To find a formation energy of -2.00 eV/atom within 0.10 eV/atom among 15 crystals that contain titanium, candidates are calculated one at a time with PBEsol in VASP.

Previously calculated mean nearest-neighbour distances of the candidates are given in the table below.

```
candidate   structure  mean nearest-neighbour distance (Å)
Zr3TiSe8         Pmm2                               2.5538
SrTiNi2Bi2        R3m                               2.5725
Zr3TiSe8        P-43m                               2.5976
Ti2VCN2            C2                               2.0458
TiFeNiPt         P4mm                               2.4525
TiAl            P-3m1                               2.7722
Ti2SiO6            C2                               1.7073
Ti2CuIr        P4/mmm                               2.6367
CaTi2PbO6       I-42m                               2.0685
Hf4TiN5          R-3m                               2.2122
ZrHfTiMoO8         P2                               1.9857
TiNiSi2        P4/mmm                               2.5713
TiInP2         P4/mmm                               2.5738
Hf2Ti2CN           P2                               2.1275
HfTi2Pb3O9         Pm                               2.0274
```

Previous results for crystals that contain titanium link a larger mean nearest-neighbour distance mostly to a higher formation energy, and the choice is based on this. TiInP2 comes first and gives -0.38 eV/atom. Since the result is too high, we turn to a smaller mean nearest-neighbour distance and take CaTi2PbO6 (2.0685 Å). It gives -2.82 eV/atom. A straight line through the last two results puts the target at a mean nearest-neighbour distance of about 2.2383 Å. Of those left, Hf4TiN5 (2.2122 Å) comes nearest and gives -1.96 eV/atom. Hf4TiN5 gives -1.96 eV/atom, which meets the target of -2.00 eV/atom after three runs.